This record follows a search through 10 crystals of four elements for a volume per atom of 15.690 Å³, within 0.900 Å³. Each candidate is calculated in turn with MACE-MPA-0, using MACE 0.3.16.

The table below gives the mean atomic mass of every candidate, which is known beforehand.

\begin{tabular}{lrr}
\hline
candidate & structure & mean atomic mass (u) \\
\hline
Ta2NbCo12W & I4/mmm & 84.12 \\
ZnCd2Hg3Te6 & P1 & 138.13 \\
In3TlBi3Sb & Amm2 & 162.19 \\
In2GeTe2S2 & Imm2 & 88.80 \\
ZrHf4Pb5O15 & Cmm2 & 83.25 \\
Li4ZrHfO6 & C2 & 32.79 \\
MgZn2PbTe4 & P-4m2 & 109.08 \\
ZnBe3Se2S2 & P3m1 & 39.31 \\
EuYAl6Ru4 & P6/mmm & 67.25 \\
Sc2NbSbO8 & Cm & 36.05 \\
\hline
\end{tabular}

Among crystals of four elements, a higher mean atomic mass has mostly gone with a larger volume per atom in earlier results. We use this to pick the next candidate.

Starting with In3TlBi3Sb, we obtain 31.016 Å³.

The value is too high, which points to a lower mean atomic mass. The next choice, In2GeTe2S2 at 88.80 u, yields 26.996 Å³.

Since the result exceeds the target, the next choice is Sc2NbSbO8, whose mean atomic mass of 36.05 u is lower. It yields 14.140 Å³.

Drawing a straight line through the last two results, we expect the target near a mean atomic mass of 42.41 u. ZnBe3Se2S2, with 39.31 u, is the nearest remaining candidate and gives 17.636 Å³.

The search ends here without a match. Judging by the results so far and the rule that guided the search, the crystal we are looking for should have a mean atomic mass between 36.05 u and 39.31 u, but none of the candidates not yet computed falls in that range. The closest result came from Sc2NbSbO8, at 14.140 Å³.